## Determination of the strain along [11-20] under uniaxial stress yielding a specified mean nearest-neighbour distance for AlN (wurtzite)

The question is at which strain along [11-20] under uniaxial stress the mean nearest-neighbour distance of AlN (wurtzite) comes to 1.874 Å, within 0.001 Å. It was answered by calculations with PET-MAD-S 1.6 using UPET. The settings available for the runs are limited to -2.4, -1.6, -0.8 and 0 %.

Initially, a value of 1.888 Å was obtained at 0 %.

The result up to this point was too high. This, together with the fact that stretching a crystal usually moves its atoms apart, led to -1.6 % being calculated next, and 1.879 Å was obtained.

According to a straight line through the two latest results, the target lies at about -2.49 %. At -2.4 %, the nearest possible setting, 1.874 Å was obtained.

This result is within the tolerance, so the search was concluded.